Screening crystals that contain zinc for a given maximum zone-centre phonon frequency without LO shift

We now ask which of 15 crystals that contain zinc has a maximum zone-centre phonon frequency without LO shift of 294.7 cm⁻¹, within 20.0 cm⁻¹. The maximum zone-centre phonon frequency without LO shift is calculated with r2SCAN in the unnamed plane-wave code, one candidate at a time.

For reference, we list the volume per atom of each candidate. These values come from earlier calculations.

```
candidate    structure  volume per atom (Å³)
ZnCu2Ag        Heusler                13.489
MgZn              Pmma                17.309
NaZn2Ge2        I4/mmm                18.821
ZnAlInO4           R3m                11.176
ZnF2            rutile                11.527
ZnS          rock salt                16.208
Zn2CdSe2S         P3m1                23.584
Zn4Te3Se            Pm                27.074
ZnGa            P4/mmm                16.521
ZnAlNO          Pmc2_1                11.025
ZnCd5Te6          P3m1                34.122
MgZn2O3         Cmc2_1                11.807
ZnHgTeS          P-4m2                27.031
CaZnO2           P-6m2                13.861
ZnN        zinc blende                11.569
```

Earlier results for crystals that contain zinc show that those with a larger volume per atom mostly have a lower maximum zone-centre phonon frequency without LO shift. We use this to guide the choice of candidates.

1. We begin with ZnF2, which gives 521.4 cm⁻¹.
2. That lies above the target, so we look for a larger volume per atom. The choice is NaZn2Ge2, whose volume per atom is 18.821 Å³, and the result is 254.3 cm⁻¹.
3. From a linear estimate based on the last two runs, the target should lie at a volume per atom near 17.718 Å³. The closest candidate left is MgZn, with 17.309 Å³. Its result is 285.0 cm⁻¹.

This crystal is the one we were looking for, so the search ends here.